The target is a Debye temperature of 423.20 K, with a tolerance of 10.00 K, and the candidates are 8 crystals of space group R3c. Their Debye temperature is calculated one by one with PBEsol in VASP. For each candidate, the mean nearest-neighbour distance is already known from earlier calculations. These values are listed below.

| candidate | mean nearest-neighbour distance (Å) |
|---|---|
| AlGaO3 | 1.885 |
| HfZnO3 | 2.003 |
| AlBiO3 | 1.974 |
| LiTaSe3 | 2.487 |
| YGaO3 | 2.002 |
| MgTiO3 | 1.890 |
| LiOsO3 | 1.927 |
| GaInO3 | 1.980 |

For crystals of space group R3c, it is known from earlier results that the mean nearest-neighbour distance and the Debye temperature mostly move in opposite directions: those with a larger mean nearest-neighbour distance tend to have a lower Debye temperature. This served as a guide in choosing. The first calculation is made for LiOsO3 and gives 504.08 K. With the result too high, HfZnO3 is chosen next for its larger mean nearest-neighbour distance of 2.003 Å. It gives 452.23 K. Since the result lies above the target, the next candidate should have a larger mean nearest-neighbour distance. This is LiTaSe3, with 2.487 Å, and its calculation gives 217.82 K. At this point the search comes to an end without a match. Taken together, the results so far and the rule that guided the search place the wanted crystal at a mean nearest-neighbour distance between 2.003 Å and 2.487 Å, yet none of the candidates not yet tried falls in that interval. The closest result was that of HfZnO3, at 452.23 K.